For BeSe (NiAs type), the pressure is sought at which the lattice parameter a equals 3.4692 Å within a tolerance of 0.0040 Å. The calculations are done with HSE06 in VASP. Only the settings 0, 2, 4, 6 and 8 GPa are available for the runs.

Starting at 0 GPa, the calculation gives 3.4924 Å.

It is known that pressure usually shortens the lattice parameters. As the value so far is too high, the next setting lies on the side this indicates, and the run at 2 GPa gives 3.4693 Å. This meets the target: at 2 GPa, the result is 3.4693 Å, after two runs in total.